Searching among films that contain lanthanum for a given density of states near the Fermi level

The task: find which of 10 films that contain lanthanum reaches a density of states near the Fermi level of 0.618 states/eV per atom, within 0.020 states/eV per atom, calculating one candidate at a time with LDA in CP2K. Earlier calculations supply the following values of mean nearest-neighbour distance:

| candidate | crystal structure | film | mean nearest-neighbour distance (Å) |
|---|---|---|---|
| LaC2(110) | I4/mmm | 16.8 Å | 1.725 |
| LaNi2P2(100) | I4/mmm | 4.0 Å | 2.308 |
| LaNi2Si(11-20) | R-3m | 8.0 Å | 2.422 |
| La3Cu4Hg2(11-20) | – | 8 Å, Cu at the surface | 2.708 |
| La2Sc3S5(110) | – | 9 Å, La at the surface | 2.560 |
| La3Ga4Hg2(11-20) | – | 8 Å, Ga at the surface | 2.970 |
| La2Ni2I(11-20) | P-6m2 | 6.1 Å | 2.729 |
| LaHg2(11-20) | P6/mmm | 5.0 Å | 3.104 |
| LaAl3Cu(100) | – | 8 Å, Cu at the surface | 2.580 |
| LaCo2B2(100) | I4/mmm | 7.1 Å | 2.102 |

For films that contain lanthanum, earlier results link a larger mean nearest-neighbour distance to a higher density of states near the Fermi level in most cases, which guides the choice of candidate.

For LaC2(110), the first candidate, the density of states near the Fermi level is 0.314 states/eV per atom. The value is too low, so LaNi2P2(100) is tried next for its larger mean nearest-neighbour distance of 2.308 Å. It gives 0.606 states/eV per atom. That meets the target of 0.618 states/eV per atom, and the search stops after two runs.